# Finding the strain along [001] under uniaxial stress at which Ge2Se3S (C2) reaches a target uniaxial stress

Calculations with PBE in the unnamed plane-wave code are used to find the strain along [001] under uniaxial stress at which the uniaxial stress of Ge2Se3S (C2) equals -0.313 GPa to within 0.030 GPa. Within this work, runs are possible at -1.6, -0.8, +0.8 and +1.6 % and at no other settings.

A first run is made at +1.6 % and gives 0.328 GPa. It is known that more stretching needs more tensile stress. With the present value too high, the next run therefore uses -0.8 %, which yields -0.163 GPa. A straight line through the last two runs reaches the target at about -1.53 %. The nearest available setting is -1.6 %, and it gives -0.327 GPa. This is within the tolerance, so the search ends here.